**Finding the pressure at which Mo3Sb2 (R-3m) has a desired lattice parameter c**

The aim was to find the pressure at which Mo3Sb2 (R-3m) attained a lattice parameter c of 19.97 Å within 0.02 Å. Calculations were performed with r2SCAN in VASP. Only the settings 0, 3, 6 and 9 GPa were available for the calculations.

A first calculation was performed at 9 GPa and yielded 19.87 Å. The next step followed from the fact that pressure usually shortens the lattice parameters. Given that the value so far was too low, 6 GPa was evaluated and produced 19.98 Å. The target of 19.97 Å was thus met within the tolerance, and no further runs were made.